Our aim is a density of 6.16 g/cm³ for La2ScAlO6 (R-3), within 0.02 g/cm³. The setting to vary is the biaxial strain in the (0001) plane, and each run is a PET-OMat-S calculation in UPET. Runs can be done at -2, -1, 0, +1 and +2 %, but not at any setting in between or beyond.

At 0 %, the first result is 6.01 g/cm³.

The value we have is too low, and we know that stretching a crystal usually lowers its density. That points us to -2 %. This run gives 6.16 g/cm³.

That is close enough to the target of 6.16 g/cm³, so the search ends after two runs.